Determination of the share of Si replaced by Sn at which SiGe (zinc blende) attains a target lattice parameter a

The aim was to find the share of Si replaced by Sn at which the lattice parameter a of SiGe (zinc blende) reached 6.1219 Å within 0.0300 Å. This was determined from PBEsol calculations in CP2K 2026.2. The grid of settings comprised 0, 25, 50, 75 and 100 % only.

The initial setting was 0 %, giving 5.5928 Å. A value that was too low came from the first run, which used an extreme setting. The remaining settings all lay on one side, so 50 % was taken next, with a result of 5.8922 Å. The straight line through the previous two runs crossed the target at about 88 %. At 100 %, the setting nearest to this, the value was 6.2081 Å. A straight line through the last two runs reached the target at about 86 %. The nearest available setting was 75 %, which gave 6.0482 Å. The settings 75 % and 100 % are neighbours, and the target of 6.1219 Å lay between their results. Neither result fell within the tolerance, so the search ended without a match. The closest was 75 % at 6.0482 Å. A linear estimate between the two put the target near 87 %.